### Finding the biaxial strain in the (100) plane that gives Na3BN2 (P2_1/c) a wanted effective hole mass

At what biaxial strain in the (100) plane does Na3BN2 (P2_1/c) have an effective hole mass of 3.074 mₑ, to within 0.040 mₑ? I find out with calculations in VASP 6.6.1, using PBEsol. Calculations can be done at -1.6, -0.8, 0, +0.8 and +1.6 % and at no other settings.

The first run, at 0 %, gives 3.226 mₑ. Too high. To find the direction I need a second point, and at +1.6 % I obtain 3.700 mₑ.

A straight line through the last two runs reaches the target at about −0.51 %. The nearest setting available is −0.8 %, which gives 3.070 mₑ. This result lies close enough to 3.074 mₑ, and the search ends after three runs.

Below, in order of execution, are all the runs covered in this entry.

```
strain (%)	hole mass (mₑ)
0	3.226
1.6	3.700
-0.8	3.070
```